### A search among crystals of two elements for a prescribed minimum direct gap

Which of 12 crystals of two elements has a minimum direct gap of 2.8 eV, within 0.4 eV? The candidates are calculated one by one with HSE06 in PySCF 2.15.1. All values refer to crystal structures that had been relaxed with LDA in an earlier step. The known mean atomic masses of the candidates are listed in the table below.

```json
[
  {"candidate": "InAs (wurtzite)", "mean atomic mass (u)": 95},
  {"candidate": "PbTe (rock salt)", "mean atomic mass (u)": 167},
  {"candidate": "LiF (rock salt)", "mean atomic mass (u)": 13},
  {"candidate": "InN (zinc blende)", "mean atomic mass (u)": 64},
  {"candidate": "InP (zinc blende)", "mean atomic mass (u)": 73},
  {"candidate": "SiGe3 (C2/m)", "mean atomic mass (u)": 61},
  {"candidate": "SiGe3 (P3m1)", "mean atomic mass (u)": 61},
  {"candidate": "GeS2 (I-42d)", "mean atomic mass (u)": 46},
  {"candidate": "Si3Sn (R-3m)", "mean atomic mass (u)": 51},
  {"candidate": "LiF (zinc blende)", "mean atomic mass (u)": 13},
  {"candidate": "Cu2Se (Pn-3m)", "mean atomic mass (u)": 69},
  {"candidate": "AlAs (wurtzite)", "mean atomic mass (u)": 51}
]
```

In earlier results for crystals of two elements, the mean atomic mass and the minimum direct gap mostly move in opposite directions: a higher mean atomic mass goes with a smaller minimum direct gap. This is used to select candidates.

A first calculation for InAs yields 0.4 eV. Since the value is too low, a candidate with a lower mean atomic mass follows, namely Cu2Se with 69 u. The calculation gives 2.5 eV. The search is complete, since this crystal meets the target, 2.8 eV.